# Biaxial strain in the (001) plane as a handle on the density of MnSiCO (Cm)

At which biaxial strain in the (001) plane does the density of MnSiCO (Cm) come to 4.032 g/cm³, within 0.009 g/cm³? Calculations with PBE in VASP 6.6.1 answer this. For this exercise, the available settings are limited to -1.5, -0.75, 0, +0.75 and +1.5 %.

We start at 0 % and obtain 4.076 g/cm³. So far the result is too high, and it is known that stretching a crystal usually lowers its density. The search therefore continues with +1.5 % and obtains 3.985 g/cm³. Next, a linear estimate from the last two runs gives about +0.73 %, so the run is made at +0.75 %. It gives 4.029 g/cm³. This result lies within the tolerance, and the search ends here.